We searched for the biaxial strain in the (001) plane that gave ZrVSiGe (Pmm2) a mean nearest-neighbour distance of 2.593 Å, within 0.004 Å. The calculations used PBEsol in VASP. Runs were possible only at -2.4, -1.2, 0, +1.2 and +2.4 %.

A first run at 0 % came out at 2.640 Å.

Stretching a crystal usually moves its atoms apart. The value so far was too high, so this fixed the side to search. We ran -1.2 % and obtained 2.616 Å.

A linear estimate put the target at about -2.4 %. The next run used -2.4 %, the nearest setting. Result: 2.592 Å.

That met the tolerance. The search was over after three runs.